The task: find among 12 crystals of four elements one whose effective hole mass is 1.423 mₑ, within 0.060 mₑ. I worked through the candidates one at a time with revTPSS in VASP.

Here is the minimum direct gap of each candidate, as found in earlier calculations.

```
candidate,structure,minimum direct gap (eV)
HfSi2GeO8,Pmmm,1.8
HgPb4Te4Se,R3m,0.8
Al3In2As3P2,Imm2,1.4
Zn2CdHg2S5,Imm2,0.7
Ca2ZrTiO6,P4/mmm,2.1
ZrSnPb2O6,R3m,2.9
SrCaSn2O6,Fm-3m,1.6
Zn3TeSeS,Imm2,1.3
Mg4SiSnO8,P3m1,3.0
Sc3BePS4,P-43m,1.4
BaSrZr2O6,R3m,3.3
CdPbSeS,R3m,1.0
```

In earlier results for crystals of four elements, a larger minimum direct gap is mostly paired with a larger effective hole mass. I used that pattern to decide which candidate to try.

First up is Mg4SiSnO8, with an effective hole mass of 3.188 mₑ.

The result is above the target, so I picked CdPbSeS, whose minimum direct gap is smaller at 1.0 eV. It gives 0.492 mₑ.

Drawing a straight line through the last two results, I expect the target near a minimum direct gap of 1.7 eV. The closest candidate left is SrCaSn2O6, at 1.6 eV, which gives 0.983 mₑ.

The linear estimate from the last two results is a minimum direct gap of about 2.1 eV. Ca2ZrTiO6, with 2.1 eV, is nearest among those left and gives 1.441 mₑ.

This crystal fits the target of 1.423 mₑ, and I stopped there after four runs.